Finding the biaxial strain in the (001) plane at which KNbSO2 (P4mm) reached a chosen minimum direct gap

In this example we wanted to know at which biaxial strain in the (001) plane the minimum direct gap of KNbSO2 (P4mm) reached 1.815 eV, within 0.010 eV. We answered this with PBE calculations in SIESTA 5.4.2. We restricted ourselves to 0, +1.5, +3 and +4.5 %, because no calculations could be carried out at any other setting.

The first run, at 0 %, gave 1.627 eV.
We had started at one end of the range, and the result there was already too low. Because no setting lay further out on that side, the search could only continue in the other direction. The next run used +3 % and returned 1.813 eV.
This was within the tolerance, so the search stopped here.